This work finds, by PBE calculations with GPAW 26.7.0, the share of N replaced by P for which the formation energy of YAl3N4 (Cm) equals −0.871 eV/atom to within 0.004 eV/atom. The accessible settings are limited to 0, 25, 50, 75 and 100 %.

Starting from 50 %, the result is −0.883 eV/atom. Below target after one run, the search continues at 75 %, with a result of −0.873 eV/atom. Agreement with the target of −0.871 eV/atom is within the tolerance, which concludes the search after two runs.